This section searches 10 crystals of two elements for a maximum zone-centre phonon frequency without LO shift of 243 cm⁻¹ within 7 cm⁻¹. Each candidate is calculated in turn with PET-OMat-S in UPET 0.3.1. For each candidate, the mean nearest-neighbour distance is already known from earlier calculations:

| candidate | structure | mean nearest-neighbour distance (Å) |
|---|---|---|
| CoCu | R-3m | 2.4919 |
| TaCu | CsCl type | 2.6972 |
| Mg4Pd | Ccce | 2.6598 |
| Si3Sb4 | P6_3/m | 2.6556 |
| Ni7Sb | Fm-3m | 2.5577 |
| Au3Sb | P-6m2 | 2.9228 |
| Ca3Mg | Fm-3m | 3.5887 |
| WMo | Cmme | 2.7420 |
| HfPd5 | F-43m | 2.7412 |
| V8Pt | I4/mmm | 2.5614 |

The choice follows a trend from earlier results for crystals of two elements: where the mean nearest-neighbour distance is larger, the maximum zone-centre phonon frequency without LO shift is mostly lower.

We begin with Au3Sb, which gives 131 cm⁻¹. The result is too low. A smaller mean nearest-neighbour distance points to CoCu, with 2.4919 Å, and the calculation gives 270 cm⁻¹. From a linear estimate through the last two results, the target lies at a mean nearest-neighbour distance of about 2.5756 Å. The closest remaining crystal, V8Pt (2.5614 Å), gives 320 cm⁻¹. The rule of thumb fails for V8Pt, whose result moves away from the target. Other factors besides the mean nearest-neighbour distance play a part. We continue with WMo, whose mean nearest-neighbour distance is larger at 2.7420 Å, because the last result is too high. This yields 245 cm⁻¹. This crystal is the one the search looks for, so it ends here.